### InTe (rock salt): finding the pressure that gives the wanted density

This search looks for the pressure giving InTe (rock salt) a density of 6.90 g/cm³, with a tolerance of 0.01 g/cm³. Each run is a PBEsol calculation in CP2K 2026.2. The set-up allows 0, 0.5, 1 and 2 GPa only, so any answer has to come from one of these.

First run at 2 GPa: 7.03 g/cm³. Because pressure raises the density, and the current value is too high, 0.5 GPa is the setting to try next. It gives 6.84 g/cm³. The last two runs, joined by a straight line, point to roughly 0.97 GPa. Running at 1 GPa, the nearest available, gives 6.90 g/cm³. That is within the tolerance of the target, so the search stops here after three runs.